# Finding the strain along [001] under uniaxial stress that gives Zr3Ti4N7 (C2/m) a specified volume per atom

The task is to find the strain along [001] under uniaxial stress at which the volume per atom of Zr3Ti4N7 (C2/m) reaches 10.485 Å³, within 0.008 Å³. This is answered by calculations with PET-OMAD-S in UPET. Calculations can be carried out only at the following settings: -1.6, -0.8, 0, +0.8 and +1.6 %.

The initial calculation at 0 % yields 10.420 Å³.

With the value too low, the choice of the next setting follows from physics: stretching a crystal usually gives it more volume. The run at +1.6 % gives 10.503 Å³.

As the target lies between the results at 0 % and +1.6 %, a setting between them, +0.8 %, is tried next. It gives 10.462 Å³.

Since +0.8 % and +1.6 % are adjacent settings whose results enclose the target of 10.485 Å³, and neither lies within the tolerance, no suitable setting exists. The best available is +1.6 %, giving 10.503 Å³. A linear estimate between the two results puts the target at about +1.25 %.